**Finding the share of Ta replaced by V at which Ta2NbN3 (P-62m) reaches a target volume per atom**

Calculations with PBEsol in VASP were used to determine the share of Ta replaced by V at which Ta2NbN3 (P-62m) attains a volume per atom of 10.84 Å³, within 0.07 Å³. Only the settings 0, 25, 50, 75 and 100 % are accessible in the present set of runs.

Starting from 75 %, we obtain 10.31 Å³.
To establish a direction after this too-low value, we calculated at 25 %, obtaining 10.97 Å³.
The target lies between the results at 25 % and 75 %, so 50 % was tried next. It gives 10.60 Å³.
Neither 25 % nor 50 %, which are neighbouring settings, gives a result within the tolerance, although the target of 10.84 Å³ lies between their values. The closest result is that of 25 %, namely 10.97 Å³. A linear estimate between the two points gives about 34 %.

All calculations from this search appear in the following table, in the order in which they were run.

```
share replaced (%),volume per atom (Å³)
75,10.31
25,10.97
50,10.60
```